The task is to find which of 14 crystals that contain niobium comes to a transverse speed of sound of 2.513 km/s, allowing 0.070 km/s. The candidates are calculated with PET-OMAD-S in UPET 0.3.1, one at a time.

The following table gives the mean atomic mass of all candidates, which is known beforehand.

```
candidate     structure  mean atomic mass (u)
NbWSi2Ge2          Amm2                  79.7
TaNb             P4/mmm                 136.9
HfTaNbC3           I4mm                  81.4
Nb5Al2C3           R-3m                  55.5
NbRhGe     half-Heusler                  89.5
TaNb3Sb4           Pmm2                 118.3
Nb3Pt             Pm-3n                 118.4
NaLiNb2O6            R3                  31.2
NbWC             Pmn2_1                  96.3
TaNbC              P3m1                  95.3
NbCoSb     half-Heusler                  91.2
Zr2Nb4C3           C2/m                  65.6
Nb2As3P              Cm                  73.6
NbMoB4           P6/mmm                  38.7
```

For crystals that contain niobium, previous calculations suggest that a higher mean atomic mass usually goes together with a smaller value of the transverse speed of sound. The search made use of this trend. HfTaNbC3 is calculated first, with a result of 3.665 km/s. The result lies above the target, so Nb3Pt is tried next, as its mean atomic mass is higher (118.4 u). It gives 2.547 km/s. Since this lies within the tolerance, this crystal is the one being searched for.